**Setting the lattice parameter a of Mo (bcc) by varying the share of Mo replaced by Ta**

The task is to find the share of Mo replaced by Ta at which Mo (bcc) has a lattice parameter a of 3.300 Å, to within 0.008 Å. Each run uses EAM in LAMMPS 22 Jul 2025. Runs can only be done at 0, 37.5, 50, 75 and 100 %. Nothing in between is available.

The first run, at 0 %, gives 3.150 Å. Run 1 was at an end of the available range. The value was too low. The search continues on the one remaining side. Setting 37.5 % gives 3.200 Å. Not far enough yet, so the search moves on to 50 %, which gives 3.222 Å. The linear estimate from the last two runs puts the target near 94 %. We run at 100 %, the closest setting, and obtain 3.303 Å. This lies within the tolerance, and the search ends.